## Search over share of O replaced by S for a prescribed maximum gap near the Fermi level of Al4CO4 (Cmc2_1)

Target: maximum gap near the Fermi level of Al4CO4 (Cmc2_1) equal to 3.632 eV, tolerance 0.200 eV. Variable: share of O replaced by S. Method: r2SCAN-L. Program: VASP 6.6.1. Structural relaxation was performed separately, with HSE06. Runs are available only at the following settings: 0, 3.12, 6.25 and 12.5 %.

First run: setting 12.5 %, result 2.135 eV. The first run used a setting at one end of the available range and gave a value below the target. Only settings on one side remain. The next run uses 3.12 % and gives 3.075 eV. The target has not yet been reached in the direction of the last step, so the setting is moved further, to 0 %. Result: 4.088 eV. Between 0 % and 3.12 %, two neighbouring settings, the computed value passes through the target of 3.632 eV. Neither run lies within the tolerance, however. The nearest value, 4.088 eV, belongs to 0 %. A linear fit through both results reaches the target at about 1.4 %.

The following table lists the runs above in the order in which they were made.

| share replaced (%) | max. gap near the Fermi level (eV) |
|---|---|
| 12.5 | 2.135 |
| 3.12 | 3.075 |
| 0 | 4.088 |